**Finding the thickness of a film with (11-20) faces that gives CoCu (WC type) the wanted mean nearest-neighbour distance**

So here's the problem: for CoCu (WC type), what thickness of a film with (11-20) faces gives a mean nearest-neighbour distance of 2.3937 Å, to within 0.0009 Å? We'll work it out with PBE calculations in VASP 6.6.1. Runs exist for 3.7, 5, 6.2 and 7.5 Å. Those are the only settings we can pick from.

So first we try 3.7 Å. That gives 2.3476 Å.

So the opening run was at the edge of the range, and it gave too low a value. There is no room to go further out, which means every remaining candidate is on one side. We take 5 Å next and get 2.3835 Å.

That went the right way without reaching the target. Going further, to 7.5 Å, gives 2.3940 Å.

Since this is within the tolerance of the target value, there is no need for another run.